**A wanted density of states near the Fermi level among films that contain molybdenum**

Among 13 films that contain molybdenum, we seek one whose density of states near the Fermi level is 0.566 states/eV per atom, to within 0.030 states/eV per atom. Runs in Quantum ESPRESSO with PBEsol give the density of states near the Fermi level candidate by candidate.

The mean nearest-neighbour distance of each candidate is known from earlier calculations and appears below.

| candidate | crystal structure | film | mean nearest-neighbour distance (Å) |
|---|---|---|---|
| MoB2(11-20) | P6/mmm | 4.5 Å | 1.9339 |
| NiMo2(101) | I4/mcm | 3.7 Å | 2.3584 |
| Ti3MoCN(010) | Imm2 | 6.3 Å | 2.0182 |
| WMo2N3(11-20) | P-6m2 | 7.1 Å | 2.0963 |
| VMoN2(11-20) | P-6m2 | 5.7 Å | 1.9777 |
| V2Cr3Mo5(010) | – | 11 Å, V at the surface | 2.5474 |
| W2Mo5(001) | C2/m | 10.3 Å | 2.6086 |
| TaMo(100) | Cmmm | 8.0 Å | 2.6510 |
| CrMoSi2(001) | P2_1 | 14.1 Å | 2.3917 |
| Mo2Si3Ge(010) | Amm2 | 4.6 Å | 2.5161 |
| Ta2Mo5(001) | I4/mmm | 11.1 Å | 2.6930 |
| NbW2Mo4(0001) | – | 13 Å, Nb at the surface | 2.6323 |
| WMoO4(100) | Cmmm | 10.5 Å | 1.9419 |

The choice follows a trend seen in earlier results for films that contain molybdenum. Those with a larger mean nearest-neighbour distance mostly have a higher density of states near the Fermi level.

For NbW2Mo4(0001), the first candidate, the calculation gives 0.861 states/eV per atom.

The result exceeds the target. We move to a smaller mean nearest-neighbour distance and pick NiMo2(101) (2.3584 Å), which gives 1.312 states/eV per atom.

Against the rule of thumb, NiMo2(101) lands further from the target. The mean nearest-neighbour distance is clearly not the only factor. Since the value is too high, we choose MoB2(11-20), whose mean nearest-neighbour distance is smaller at 1.9339 Å. Its result is 0.584 states/eV per atom.

This crystal meets the target of 0.566 states/eV per atom. The search ends after three runs.